Calculations with PBE in VASP 6.6.1 are made for one candidate after another, to find which of 13 crystals of space group P-4m2 has a maximum zone-centre phonon frequency without LO shift of 690 cm⁻¹ within 20 cm⁻¹. Each candidate's mean atomic mass is known beforehand and given in the table.

| candidate | mean atomic mass (u) |
|---|---|
| HgCdSe2 | 117.74 |
| NbAlO4 | 30.65 |
| ZrHf3Se8 | 104.87 |
| Mg2SeS | 39.91 |
| Cu3Ag3N2 | 67.78 |
| AlBSb2 | 70.33 |
| In2AsP | 83.88 |
| B2PN | 16.65 |
| InBAs2 | 68.87 |
| GaBSb2 | 81.01 |
| InBSb2 | 92.29 |
| HfTaO4 | 70.57 |
| Cs2Sn2Br3Cl3 | 84.93 |

Previous calculations on crystals of space group P-4m2 show a tendency for the maximum zone-centre phonon frequency without LO shift to be lower when the mean atomic mass is higher, and this informs the selection.

The first candidate is ZrHf3Se8, whose maximum zone-centre phonon frequency without LO shift comes out as 228 cm⁻¹.

The value lies below the target. The next candidate has a lower mean atomic mass: Mg2SeS, at 39.91 u, which gives 320 cm⁻¹.

The result falls short of the target, so the search turns to a lower mean atomic mass. With B2PN, whose mean atomic mass is 16.65 u, the value is 896 cm⁻¹.

A linear estimate places the target at a mean atomic mass of about 24.97 u. Among the remaining candidates, NbAlO4 is nearest with 30.65 u, and its result is 709 cm⁻¹.

This crystal fulfils the requirement. No further candidates are examined.